## Locating a target volume per atom among crystals of space group Pmmn

The question here is which of 11 crystals of space group Pmmn has a volume per atom of 13.432 Å³, within 0.700 Å³. The volume per atom is calculated with MACE-MPA-0 in MACE 0.3.16, one candidate at a time.

For each candidate, the mean atomic mass is known in advance, as listed here.

```
candidate	mean atomic mass (u)
NaSbSe2	75.7
Ge2SeS	64.1
BaSrCuO3	56.1
NaMg	23.6
TiSiGe2O8	29.1
InSb	118.3
ZrTiC2	40.8
Rb3AuGe4	93.0
Pb2SeS	131.4
Sn2SeS	87.1
MgCu2O3	33.2
```

Earlier results help here. Among crystals of space group Pmmn, those whose mean atomic mass is higher mostly have a volume per atom that is larger, and this guides the choice.

For MgCu2O3, the first candidate, the result is 10.380 Å³. Since the result is too low, we move to ZrTiC2, whose mean atomic mass of 40.8 u is higher. Its result is 11.835 Å³. A straight line through the last two results puts the target at a mean atomic mass of about 49.1 u. Of the remaining candidates, BaSrCuO3 comes nearest with 56.1 u, and it gives 16.199 Å³. A search of this kind can end without a result, and this one did. The rule that steered the search, together with the values already obtained, places the wanted mean atomic mass between 40.8 u and 56.1 u. None of the remaining candidates lies in that interval, and the closest result, 11.835 Å³, belonged to ZrTiC2.